## The biaxial strain in the (010) plane at which GeSn (C2/m) reaches a chosen volume per atom

At which biaxial strain in the (010) plane does GeSn (C2/m) have a volume per atom of 21.583 Å³, within 0.070 Å³? To find out, we run revTPSS calculations in VASP at several settings. Here the available settings are -3.6, -2.4, -1.2 and 0 %, and results exist for no others.

Starting at -1.2 %, the result is 22.091 Å³. As the value we have is too high, we use the fact that stretching a crystal usually gives it more volume to decide where to go next. This points to -3.6 %, for which the calculation gives 21.181 Å³.

A linear estimate based on the last two runs gives about -2.5 %. The nearest possible setting, -2.4 %, yields 21.628 Å³. Since this lies within the tolerance of the target value, we stop here, having made three runs in total.